Selecting among crystals of space group R3m a crystal with a chosen band gap

Here we search 14 crystals of space group R3m for one with a band gap of 2.46 eV, accepting a deviation of 0.10 eV. The calculations, made one candidate at a time, use LDA in Quantum ESPRESSO. All structures had been relaxed beforehand, using PBEsol.

To guide the search we use the mean atomic mass, which is known for each candidate and shown in the following table.

```
candidate,mean atomic mass (u)
NaNbO3,32.8
AlBN2,16.5
Al2Ga3P4N,40.1
Co7W3Mo3,96.3
Y2ScInN4,49.2
Sc4GaN5,32.0
Y2Ni2SiTe,75.1
AlIn3P4,61.9
Y2Sc2InN5,45.3
Ga3In2P5,59.4
HfTiCO,63.6
BaAlInO4,49.0
ZnSnN2,53.0
CoNiRu2Si8,45.4
```

Within crystals of space group R3m, earlier results show that the band gap is mostly smaller when the mean atomic mass is higher. This observation guides the choice that follows.

1. A first calculation is made for CoNiRu2Si8. The result is 0.00 eV.
2. We are below the target, so we look for a lower mean atomic mass. The choice falls on Sc4GaN5, with 32.0 u, which gives 2.43 eV.

Since the value lies within the tolerance, this is the crystal we set out to find. In total the search required two runs.